This search asks which strain along [11-20] under uniaxial stress gives SiGe (R-3m) a volume per atom of 21.92 Å³, with a tolerance of 0.03 Å³. The answer comes from a series of calculations with PBE in CP2K. Only -2, -1, 0, +1 and +2 % are available as settings for the runs, and any answer must be chosen from among them.

We begin with a first run at 0 %, which gives 22.05 Å³. With a value that is too high, we can use what physics tells us to pick the next setting. In this case stretching a crystal usually gives it more volume, which points toward -1 %, and that setting gives 21.91 Å³. This is close enough to 21.92 Å³ to count as a match, so no further runs are needed. In total we made two runs. By interpolating between our results, we find that exactly 21.92 Å³ corresponds to about -0.93 %.